We search 15 crystals that contain germanium for a minimum direct gap of 2.87 eV, within 0.20 eV, calculating one candidate at a time with r2SCAN in GPAW.

We already know the mean nearest-neighbour distance of each candidate from previous calculations. The values are as follows.

```
candidate,mean nearest-neighbour distance (Å)
Sc2HfGeO7 (Cm),1.88
CaGeO3 (Pnma),1.99
LiAlGe (half-Heusler),2.59
CsGeIBr2 (P4/mmm),3.05
Si5Ge3 (Pmm2),2.38
Si3Ge2Sn (P3m1),2.41
SiGe2 (Cmcm),2.39
Si3Ge4Sn (P-43m),2.45
MgGe2TeO6 (Fm-3m),2.07
GeSe (wurtzite),2.56
TiSi2GeO8 (Immm),1.82
CdAg2GeS4 (Pmn2_1),2.34
SiGeSn2Se4S4 (C2),2.27
Si3Ge4Sn (Amm2),2.43
SiGeO4 (P321),1.67
```

The choice follows a trend seen in earlier results for crystals that contain germanium. Those with a larger mean nearest-neighbour distance mostly have a smaller minimum direct gap. First we calculate GeSe, which gives a minimum direct gap of 1.49 eV. That is too low, so we turn to a crystal with a smaller mean nearest-neighbour distance: SiGeSn2Se4S4, with 2.27 Å. It gives 2.28 eV. Linear estimate: a mean nearest-neighbour distance of about 2.05 Å. Among the remaining crystals, MgGe2TeO6 (2.07 Å) comes nearest, and its result is 2.50 eV. A linear estimate from the last two results points to a mean nearest-neighbour distance of about 1.73 Å. We take SiGeO4, at 1.67 Å the closest remaining candidate, and obtain 4.69 eV. Joining the last two results with a straight line, we expect the target near a mean nearest-neighbour distance of 2.00 Å. The nearest candidate left is CaGeO3, with 1.99 Å. It yields 2.80 eV. That value matches the target, 2.87 eV, and the search ends after five runs.